### GaAlP2 (P3m1): ionisation energy against thickness of a film with (11-20) faces

At which thickness of a film with (11-20) faces does the ionisation energy of GaAlP2 (P3m1) come to 6.16 eV? The answer is found by calculations with HSE06@PBE in GPAW. A deviation of up to 0.01 eV is accepted. Before these calculations, the structures had been relaxed with PBE. Runs are possible only at the following settings: 5.8, 7.8, 9.7 and 11.7 Å.

At 11.7 Å, the first run gives 6.01 eV. With 7.8 Å, the second run gives 6.15 eV. It is chosen because the first run, made at the end of the range, gave a value that is too low. Only one side of the range was left to search. This value lies within the tolerance. The search is complete after two runs.